For GeSiC2 (P-6m2), the pressure is varied until the calculated mean nearest-neighbour distance equals 1.816 Å within 0.001 Å. All runs use rev-vdW-DF2 in VASP. Calculations are available only at the settings 0, 2, 4, 6 and 8 GPa.

Starting at 0 GPa, the calculation produces 1.829 Å. At this stage the value was too high. It is known that pressure usually brings the atoms closer together. The search therefore turned to 4 GPa, and the result was 1.820 Å. A linear estimate from the last two results places the target near 5.8 GPa. The closest setting that can be used is 6 GPa, and it yields 1.816 Å. That result is within the tolerance, and the search is complete after three runs.

The following table summarizes every run in the order in which it was performed.

| pressure (GPa) | mean nearest-neighbour distance (Å) |
|---|---|
| 0 | 1.829 |
| 4 | 1.820 |
| 6 | 1.816 |